## Crystals of three elements: search by maximum zone-centre phonon frequency without LO shift

Problem: which of 10 crystals of three elements has a maximum zone-centre phonon frequency without LO shift of 243.68 cm⁻¹ within 30.00 cm⁻¹? The maximum zone-centre phonon frequency without LO shift is calculated one candidate at a time with PBE in Quantum ESPRESSO.

Earlier calculations give the following values of volume per atom for the candidates.

\begin{tabular}{lrr}
\hline
candidate & structure & volume per atom (Å³) \\
\hline
Tl3BrCl2 & P-6m2 & 35.7 \\
KTaO3 & Cmcm & 20.4 \\
SrSnO3 & cubic perovskite & 13.9 \\
YInN2 & P4/nmm & 13.9 \\
K4CdP2 & R-3m & 36.9 \\
AlGa2Sb3 & Imm2 & 29.9 \\
AlWN2 & P3m1 & 11.3 \\
TiCO4 & I4\_1/amd & 8.6 \\
In3I2Br & P-6m2 & 41.5 \\
ScInN2 & C2/m & 12.2 \\
\hline
\end{tabular}

Rule from earlier results, limited to crystals of three elements: a larger volume per atom mostly goes with a lower maximum zone-centre phonon frequency without LO shift. This rule guides the choice. The first run, on In3I2Br, yields 98.62 cm⁻¹. The value is below the target, which calls for a smaller volume per atom. Tl3BrCl2, at 35.7 Å³, gives 153.10 cm⁻¹. A linear estimate gives about 26.1 Å³ for the volume per atom required. Among the candidates not yet calculated, AlGa2Sb3 is closest at 29.9 Å³. Its result is 301.12 cm⁻¹. The closest result, 301.12 cm⁻¹, belongs to AlGa2Sb3. According to the results and the rule that guided the search, the wanted crystal should have a volume per atom of at least 29.9 Å³ and at most 35.7 Å³. Since no untried candidate lies in this range, the search ends here, after three runs.